The target is a mean nearest-neighbour distance of 1.54 Å within 0.04 Å. Candidates are 8 crystals that contain silver, calculated successively with r2SCAN in the unnamed plane-wave code.

Already known for all candidates is the mean atomic mass, shown below.

```
candidate,structure,mean atomic mass (u)
CuAg11Sn4,Fmm2,107.8
CuAg2Se2C3SN3,Cm,45.6
MnAgO2,P6_3/mmc,48.7
InAgTeSe,Pmm2,107.3
CsAgMoS4,F-43m,66.4
Cu2Ag,I4/mmm,78.3
AgAuPb3,C2,185.3
AgSiPb,P6_3/mmc,114.4
```

For crystals that contain silver, earlier results link a higher mean atomic mass mostly to a larger mean nearest-neighbour distance. This guides the selection.

CsAgMoS4 is tried first, with a mean nearest-neighbour distance of 2.55 Å. Too high. A lower mean atomic mass is needed, so CuAg2Se2C3SN3 (mean atomic mass 45.6 u) is calculated, giving 1.55 Å. This is the crystal sought, found after two runs.